# Searching crystals that contain platinum for a chosen density

The search covers 13 crystals that contain platinum, looking for one with a density of 11.83 g/cm³, within 0.40 g/cm³. Each candidate is calculated separately with r2SCAN in VASP 6.6.1. The mean atomic mass of every candidate is already known and listed below.

| candidate | structure | mean atomic mass (u) |
|---|---|---|
| PdPtSiGe | Pmc2_1 | 100.6 |
| PtSiPb | half-Heusler | 143.5 |
| Al2PtIr | P-3m1 | 110.3 |
| PtW3 | Pm-3n | 186.7 |
| Ti2Co3PtIr2 | C2/m | 106.5 |
| PdPtSn8 | C222 | 125.1 |
| CoPt6IrSi8 | Cm | 102.9 |
| PtIrSi | half-Heusler | 138.5 |
| Pt3Pb | Cu3Au type | 198.1 |
| Al2CuPtRu2 | P4/mmm | 85.8 |
| Al3CoNiPt | Amm2 | 65.6 |
| CoPt3Si3Ge | Pm | 100.1 |
| GaPt6Bi | P4/mmm | 181.1 |

Within crystals that contain platinum, earlier results link a higher mean atomic mass to a higher density in most cases. That link steers the choice.

1. The first candidate is Al2CuPtRu2, with a density of 10.63 g/cm³.
2. The value falls short, which calls for a higher mean atomic mass. Next comes PdPtSiGe, with 100.6 u, and it yields 10.69 g/cm³.
3. Since the result is too low, the search turns to Al2PtIr, whose mean atomic mass is higher at 110.3 u. Its result is 13.15 g/cm³.
4. The last two results, taken along a straight line, suggest a mean atomic mass of about 105.1 u. Among the remaining candidates, Ti2Co3PtIr2 with 106.5 u lies closest. Its result is 13.54 g/cm³.
5. Against the rule of thumb, Ti2Co3PtIr2 takes us further from the target. The mean atomic mass is evidently not the only thing that counts, and the search continues. Since the result is too high, the search turns to CoPt6IrSi8, whose mean atomic mass is lower at 102.9 u. Its result is 11.78 g/cm³.

That matches the target of 11.83 g/cm³ within the tolerance, so the search ends with this crystal.